Task: among 11 crystals of three elements, find one with a longitudinal speed of sound of 8.82 km/s ± 0.20 km/s. Each candidate is calculated separately with PBEsol in the unnamed plane-wave code. Table: volume per atom of each candidate, from earlier calculations.

```
candidate         structure  volume per atom (Å³)
SrHfO3     cubic perovskite                 13.85
TaMoN2                 Pmma                 10.15
Ti2Pb2O5             P4/mmm                 13.61
In4Te5O                  Cm                 33.79
ZrRu2Si2             I4/mmm                 15.31
AlGaS3                  R3c                 17.50
MgTa2O6                C2/m                 12.33
ScAlO3                  R3c                  9.74
TaW12Mo                 P-1                 15.77
ZrHfO4                I-4m2                 14.06
Ag2SnTe3             Cmc2_1                 32.43
```

Among crystals of three elements, a larger volume per atom has mostly gone with a lower longitudinal speed of sound in earlier results, and the search uses this.

1. Starting with In4Te5O, the longitudinal speed of sound comes out at 2.46 km/s.
2. The value falls short of the target, so the next candidate has a smaller volume per atom. TaMoN2, at 10.15 Å³, gives 7.03 km/s.
3. The result is below the target. We move to a smaller volume per atom and take ScAlO3 (9.74 Å³), which gives 8.95 km/s.

It meets the target 8.82 km/s, and the search ends with this crystal.